# Gap between filled and empty levels of Si3N4 (P6_3/m) and the share of N replaced by C required for a given value

At what share of N replaced by C does the gap between filled and empty levels of Si3N4 (P6_3/m) reach −0.004 eV, within 0.100 eV? Calculations with PBE in GPAW are used to answer this. Structural relaxation had been carried out earlier with PBEsol. Runs can be performed only at 0, 3.12, 6.25 and 12.5 %.

The initial run is made at 3.12 % and gives 1.010 eV.

The value exceeds the target. As one run does not reveal the direction, 6.25 % is tried next, giving 0.366 eV.

The last step went the right way but not far enough, so the next run is at 12.5 %, further on. It gives 0.000 eV.

The result meets the target within the tolerance, and the search stops here, after three runs.